Our aim was to identify, among 10 chlorine-doped crystals, a crystal with a substitution energy of -1.12 eV to within 0.20 eV. Each candidate's substitution energy was calculated in turn with PBEsol in the unnamed plane-wave code.

For each of the candidates, the distance to the site's neighbours is available from previous calculations, as shown below.

```
candidate  crystal structure                      defect  mean distance to neighbours (Å)
MgSb2O6             P4_2/mnm  Cl-doped, cell of 36 atoms                             2.39
Ni3TeO6                   R3  Cl-doped, cell of 40 atoms                             2.28
Nb5C2N3                P-6m2  Cl-doped, cell of 40 atoms                             2.37
MnCdSe2                   Cm  Cl-doped, cell of 32 atoms                             2.69
Bi2Se                  P-3m1  Cl-doped, cell of 36 atoms                             3.21
Zr2CN                   R-3m  Cl-doped, cell of 28 atoms                             2.52
Zn2CdS3                I-4m2  Cl-doped, cell of 30 atoms                             2.62
WN                   WC type  Cl-doped, cell of 36 atoms                             2.35
CaF2                fluorite  Cl-doped, cell of 48 atoms                             2.59
GeNi2O4               spinel  Cl-doped, cell of 56 atoms                             2.26
```

Within chlorine-doped crystals, earlier results show the distance to the site's neighbours and the substitution energy moving in opposite directions for the most part, with a larger distance to the site's neighbours mostly meaning a lower substitution energy, and this informed the order of the search.

We began with Cl-doped WN and obtained a substitution energy of 5.21 eV.

The result was too high. We therefore chose a candidate with a larger distance to the site's neighbours, Cl-doped Bi2Se with 3.21 Å, and obtained -1.02 eV.

That matches the target of -1.12 eV, and the search was complete.